Which pressure brings the lattice parameter a of MgCu4Sn (F-43m) to 6.859 Å? We accept anything within 0.010 Å. To find out, we run RPBE+D3 in VASP 6.6.1. Nothing between the listed points is computed. The available settings are 0, 4, 8 and 16 GPa.

The search begins at 0 GPa, which gives 7.029 Å. The value came out too high. What we know is that pressure usually shortens the lattice parameters. So 4 GPa is the sensible next step. It gives 6.936 Å. A linear estimate from the last two points puts the target near 7.3 GPa. We run at 8 GPa, the closest available setting. That gives 6.859 Å. That result falls inside the tolerance. The search ends here, with three runs in total.